Screening crystals of space group P-4m2 for a target elastic constant C44

Task: find which of 12 crystals of space group P-4m2 has an elastic constant C44 of 51 GPa, within 1 GPa. The elastic constant C44 is calculated for one candidate at a time with PET-OMAD-S+D3(BJ) in UPET. The table lists the volume per atom for each candidate, taken from earlier calculations.

\begin{tabular}{lr}
\hline
candidate & volume per atom (Å³) \\
\hline
Ga2SbAs & 24.7 \\
GaAlP2 & 19.8 \\
Be2TeS & 17.4 \\
AlGa2In3As6 & 24.6 \\
GaAlSb2 & 27.9 \\
Ga2AsP & 20.7 \\
GaAlN2 & 10.7 \\
In2SbAs & 30.3 \\
In2AsP & 26.0 \\
Zn6SeS5 & 19.1 \\
Al2AsP & 21.1 \\
Cd6SeS5 & 24.5 \\
\hline
\end{tabular}

In earlier results on crystals of space group P-4m2, volumes per atom and elastic constants C44 mostly move in opposite directions, a larger volume per atom going with a lower elastic constant C44. The search relies on this.

Run 1: Ga2AsP, giving 53 GPa.

Next, with a larger volume per atom: Al2AsP (21.1 Å³), giving 51 GPa.

This crystal is the match, found after two runs.